Using VASP 6.6.1 at the HSE06 level, we search for the biaxial strain in the (001) plane at which the density of Si (Ia-3) equals 2.578 g/cm³ within 0.005 g/cm³. Runs could be performed exclusively at -2.4, -1.6, -0.8 and 0 %, and no intermediate settings were considered.

The first run, at -2.4 %, gives 2.675 g/cm³. The value obtained so far is too high. Since stretching a crystal usually lowers its density, the next run used -0.8 %, which gave 2.608 g/cm³.

A straight line through the last two runs reaches the target at approximately -0.08 %. The nearest available setting, 0 %, gives 2.577 g/cm³. The result agrees with the target of 2.578 g/cm³ within the tolerance, which concludes the search.